For LaC2 (I4/mmm), the pressure is to be found at which the volume per atom equals 14.9 Å³ within 0.1 Å³. Runs are made with PBEsol in VASP. No settings other than 0, 4, 8 and 12 GPa are available for runs.

The first run, at 0 GPa, gives 16.5 Å³. A value that is too high has been obtained up to this point. Given that pressure lowers the volume per atom, the next run is made at 8 GPa. The result is 15.4 Å³. On a straight line through the last two results the target lies near 11.6 GPa. This is approximated by 12 GPa, which gives 14.9 Å³. Agreement with the target within the tolerance is reached, and the search is closed, three runs having been made.